### A target mean nearest-neighbour distance among crystals with the wurtzite structure

Question: which of 8 crystals with the wurtzite structure has a mean nearest-neighbour distance of 1.9794 Å, within 0.0300 Å? The mean nearest-neighbour distance is calculated with PBE+rVV10L in VASP, one candidate at a time. Known beforehand is the mean atomic mass of every candidate:

| candidate | mean atomic mass (u) |
|---|---|
| InP | 72.9 |
| SnC | 65.4 |
| GaN | 41.9 |
| SiC | 20.0 |
| CdS | 72.2 |
| CdTe | 120.0 |
| BP | 20.9 |
| CdSe | 95.7 |

In earlier results for crystals with the wurtzite structure, mean atomic masses and mean nearest-neighbour distances mostly rise together. A higher mean atomic mass thus suggests a larger mean nearest-neighbour distance.

1. CdSe is calculated first and gives 2.6678 Å.
2. To lower the result, the next crystal has a lower mean atomic mass: BP, 20.9 u, giving 1.9602 Å.

The search is over: this is the crystal sought. Total: two runs.